For BaSrZrHfO6 (P4/nmm), the minimum direct gap depends on the shear strain between [001] and [110]. Runs with PBEsol in VASP find the shear strain between [001] and [110] that gives 3.31 eV, within 0.01 eV. The available settings are 0, +1.5, +3 and +4.5 %. No other setting can be run.

First run at 0 %. Result: 3.36 eV. The first run used a setting at one end of the range. Its value was too high. Only settings on one side remain. The next run uses +1.5 %. It gives 3.30 eV. This lies within the tolerance. The search is complete after two runs. Interpolating between runs, the setting for exactly 3.31 eV is about +1.25 %.